Exercise: at which strain along [010] under uniaxial stress does the minimum direct gap of Al3GaAs2P2 (Pm) reach 1.70 eV, within 0.02 eV? We answer this with calculations using r2SCAN in VASP. The allowed settings are -4.5, -3, -1.5 and 0 %. We cannot run a calculation at any other setting.

Start with 0 %. The calculation returns 1.79 eV.

The first run used a setting at one end of the range, and its value is too high. Only settings on one side remain. The next run uses -3 %. It gives 1.57 eV.

A straight line through the last two runs reaches the target at about -1.2 %. The nearest setting available is -1.5 %. It gives 1.70 eV.

This is within the tolerance, so the search ends.

We now collect the runs in one table. They appear in the order in which they were made.

| strain (%) | minimum direct gap (eV) |
|---|---|
| 0 | 1.79 |
| -3 | 1.57 |
| -1.5 | 1.70 |